Among 11 crystals of space group P4_322, the task is to find one with a band gap on the k-point mesh of 0.41 eV, within 0.09 eV. The band gap on the k-point mesh is calculated with PBE+U in VASP, one candidate at a time. A gap below 0.1 eV counts as zero. Earlier calculations give the formation energy of each candidate, as listed below.

| candidate | formation energy (eV/atom) |
|---|---|
| MnZnNiO4 | −1.61 |
| LiNbMnO4 | −2.67 |
| ZnCrHgO4 | −1.49 |
| LiVCdO4 | −2.11 |
| LiNbFeO4 | −2.51 |
| NaTaCoO4 | −2.50 |
| TaFeAgO4 | −2.13 |
| FeAgSbO4 | −1.40 |
| NbFeCuO4 | −2.04 |
| NaCrSbO4 | −1.90 |
| TaMnCuO4 | −2.36 |

Among crystals of space group P4_322, a higher formation energy has mostly gone together with a smaller band gap on the k-point mesh in earlier results, and the search uses this to choose the next candidate.

The first candidate is TaFeAgO4, and its band gap on the k-point mesh comes out at 1.89 eV. The result is above the target. We therefore move to a crystal with a higher formation energy, namely ZnCrHgO4 (−1.49 eV/atom), which gives 0.46 eV. That value is close enough to 0.41 eV, so this crystal is the one sought, found after two runs.